The question addressed here is what biaxial strain in the (11-20) plane gives AlIn2P3 (P3m1) a band gap of 0.83 eV, allowing a deviation of 0.02 eV. It is answered by calculations with PBE in CP2K 2026.2. Calculations are available only at -1, 0, +1 and +2 %.

The search begins at +2 %, where the result is 0.66 eV. With the first run at the outermost setting and its value too low, only settings on the opposite side are left to consider. The next run, at +1 %, gives 0.83 eV. The result is within the tolerance, so no further runs are needed. The search required two runs in total.